It is to be determined which of 12 crystals of space group P-4m2 reaches a band gap of 0.84 eV, with a tolerance of 0.07 eV. The calculations are run one candidate at a time in GPAW 26.7.0, with LDA. The crystal structures had been relaxed with PBE+D3(BJ) before these calculations.

Known values of mean atomic mass for all candidates are given in the following table.

```json
[
  {"candidate": "HfSO", "mean atomic mass (u)": 75.52},
  {"candidate": "ZrSO", "mean atomic mass (u)": 46.43},
  {"candidate": "CuSbTe2", "mean atomic mass (u)": 110.13},
  {"candidate": "SnSO", "mean atomic mass (u)": 55.59},
  {"candidate": "SiSnS4", "mean atomic mass (u)": 45.84},
  {"candidate": "CuBiTe2", "mean atomic mass (u)": 131.93},
  {"candidate": "LiAlS2", "mean atomic mass (u)": 24.51},
  {"candidate": "LiGaS2", "mean atomic mass (u)": 35.20},
  {"candidate": "InCuTe2", "mean atomic mass (u)": 108.39},
  {"candidate": "TiSiS4", "mean atomic mass (u)": 34.03},
  {"candidate": "YCuTe2", "mean atomic mass (u)": 101.91},
  {"candidate": "TiSO", "mean atomic mass (u)": 31.98}
]
```

Among crystals of space group P-4m2, a higher mean atomic mass has mostly been found together with a smaller band gap in earlier results. The choice of the next candidate was guided by this.

For TiSiS4, the first candidate, a band gap of 0.61 eV is calculated.

The value lies below the target, and a candidate with a lower mean atomic mass is taken: LiAlS2 (24.51 u), which gives 2.26 eV.

Fitting a straight line to the last two results gives a mean atomic mass of about 32.70 u. So TiSO is next, at 31.98 u. Its result is 0.83 eV.

With this, the sought crystal is found, and no further candidates were calculated.